Goal: find, among 12 crystals of space group P4mm, a crystal whose density is 2.5 g/cm³ within 0.3 g/cm³. Calculations use r2SCAN in GPAW 26.7.0, one candidate at a time.

Below, each candidate with its mean atomic mass, which is known beforehand.

| candidate | mean atomic mass (u) |
|---|---|
| TiTaCuRu | 98.4 |
| Li2Cu2TeSe | 57.9 |
| Al6CoRhRu4 | 60.7 |
| KNaHI | 47.5 |
| Na2Cu2TeSe | 63.3 |
| Ca2LaGeP | 64.5 |
| NbAlNiRu | 69.9 |
| Rb2Cu2TeSe | 84.1 |
| CaHfPb2O6 | 72.9 |
| ZrTiGe2O6 | 38.0 |
| K2Cu2TeSe | 68.6 |
| TiTaCoRu | 97.2 |

For crystals of space group P4mm, past results show a higher mean atomic mass usually together with a higher density. Candidates are picked accordingly.

1. For Al6CoRhRu4, the first candidate, the calculated density is 7.7 g/cm³.
2. The result lies above the target, so the search moves to a lower mean atomic mass. KNaHI, at 47.5 u, gives 2.5 g/cm³.

Found it. This crystal meets the tolerance after two runs.